We look for the biaxial strain in the (001) plane that brings the band gap of GeO2 (rutile) to 1.67 eV (tolerance 0.01 eV), calculating with PBE in GPAW. Before these calculations, all structures had been relaxed with PBEsol. The calculations can be run at -0.5, 0, +0.5 and +1 % and at no other settings.

At 0 %, the calculation gives 1.63 eV.

Too low, but one run alone gives no direction. A second run at -0.5 % gives 1.68 eV.

With this result inside the tolerance, the search is complete.